### Which of the crystals of space group R-3 has the wanted effective electron mass?

The goal here is to find, among 10 crystals of space group R-3, a crystal with an effective electron mass of 0.34 mₑ, within 0.03 mₑ. Each candidate is calculated separately with r2SCAN+D3(BJ) in VASP.

From earlier calculations, the candidates have the following values of band gap.

<table>
<tr><th>candidate</th><th>band gap (eV)</th></tr>
<tr><td>SiSbTe3</td><td>0.739</td></tr>
<tr><td>AsI3</td><td>2.363</td></tr>
<tr><td>AgBiP2Se6</td><td>1.666</td></tr>
<tr><td>ScSiSe3</td><td>1.475</td></tr>
<tr><td>PI3</td><td>2.151</td></tr>
<tr><td>Ge2H2O3</td><td>4.894</td></tr>
<tr><td>CrGeTe3</td><td>0.542</td></tr>
<tr><td>InGeTe3</td><td>0.872</td></tr>
<tr><td>BiI3</td><td>2.748</td></tr>
<tr><td>Si2H2O3</td><td>6.893</td></tr>
</table>

The choice of candidate is guided by earlier results for crystals of space group R-3, in which a larger band gap mostly came with a larger effective electron mass. For Ge2H2O3, the first candidate, the calculated effective electron mass is 0.87 mₑ. Since the result is above the target, we look for a smaller band gap. PI3, at 2.151 eV, gives 0.79 mₑ. The value lies above the target. We therefore choose a crystal with a smaller band gap, namely CrGeTe3 (0.542 eV), which gives 0.36 mₑ. With a result this close to 0.34 mₑ, this crystal is the answer, found after three runs.